For Co2Ni2RuSi10 (I4mm) I wanted the biaxial strain in the (001) plane at which the mean nearest-neighbour distance reaches 2.305 Å, within 0.001 Å. I searched for it with PBEsol calculations in VASP 6.6.1. The settings are limited to -2.25, -1.5, -0.75 and 0 %, so any run has to use one of them.

I began with a run at −1.5 % and got 2.302 Å. The current value is too low. Stretching a crystal usually moves its atoms apart, so I chose 0 % as the next setting. It gave 2.309 Å. A linear estimate from the last two runs points to about −0.86 %. I used −0.75 %, the closest available setting, and it gave 2.305 Å. Since this lies within the tolerance, no further runs were needed. The search took three runs in total.

The table below lists every run described above, in the order in which I made them.

| strain (%) | mean nearest-neighbour distance (Å) |
|---|---|
| −1.5 | 2.302 |
| 0 | 2.309 |
| −0.75 | 2.305 |